Finding the biaxial strain in the (100) plane that gives LiPSe2 (Cc) its desired density

At which biaxial strain in the (100) plane does the density of LiPSe2 (Cc) reach 3.55 g/cm³, within 0.01 g/cm³? Calculations with PBE in VASP 6.6.1 are used to answer this question. Calculations are available only at the following settings: 0, +0.8, +1.6 and +2.4 %.

A first calculation at 0 % yields 3.70 g/cm³. It is well established that stretching a crystal usually lowers its density. As the current result was too high, the setting +0.8 % was the sensible next choice, and it returned 3.65 g/cm³. A linear estimate from the two most recent results points to roughly +2.40 %. The closest setting that can be used is +2.4 %, and it yields 3.55 g/cm³. That is close enough to the target of 3.55 g/cm³, so the search stops after three runs.

The runs described above are gathered here in a single table, arranged in the order of their execution.

```
strain (%)  density (g/cm³)
0                      3.70
0.8                    3.65
2.4                    3.55
```